Here we look for a shear strain between [100] and [001] that brings the maximum zone-centre phonon frequency without LO shift of Al2Rh (P4/mmm) to 377 cm⁻¹. The tolerance is 1 cm⁻¹. The runs use PBE in VASP. Pick from 0, +2.25, +4.5 and +6.75 %. Those are the only settings we can run.

At 0 %, the first run gives 357 cm⁻¹.

Since the first setting was at the end of the list and gave a value that is too low, the remaining settings all lie on one side. We take +4.5 %. The result is 366 cm⁻¹.

We moved in the right direction but fell short. So we go on to +6.75 %. It gives 377 cm⁻¹.

That falls within the tolerance. We are done after three runs.

The following table sums up the runs. Rows follow the order in which they were made.

```json
[
  {"strain (%)": 0, "max. phonon at Γ, no LO shift (cm⁻¹)": 357},
  {"strain (%)": 4.5, "max. phonon at Γ, no LO shift (cm⁻¹)": 366},
  {"strain (%)": 6.75, "max. phonon at Γ, no LO shift (cm⁻¹)": 377}
]
```